## Finding the strain along [0001] under uniaxial stress at which WSiGe (P3_212) reached the transverse strain we wanted

We used MACE with MACE-MPA-0 to work out which strain along [0001] under uniaxial stress gave WSiGe (P3_212) a transverse strain of 0.4 %, allowing 0.1 % either way. Only the settings -1.5, -0.75, +0.75 and +1.5 % are admissible for the calculations.

At +1.5 %, the starting point, the calculation gave -0.4 %.

Since a crystal that is stretched in one direction usually shrinks across it, and our value was too low, we went to +0.75 % next. It came out at -0.2 %.

From the last two runs, a linear estimate gave about -1.50 %. We could not run exactly there, so we took -1.5 % and got 0.5 %.

This result was close enough to the target of 0.4 %, and the search ended after three runs.